At what strain along [001] under uniaxial stress does VSi (Amm2) reach a volume per atom of 13.184 Å³, to within 0.005 Å³? To find out, we run PBE calculations in VASP at several settings. You can choose from -1, -0.5, 0, +0.5 and +1 %. Other settings cannot be run.

We start at 0 % and get 13.209 Å³. Running −0.5 % next gives 13.184 Å³. This setting was chosen because the value was too high and stretching a crystal usually gives it more volume. This meets the target within the tolerance. The search took two runs in total.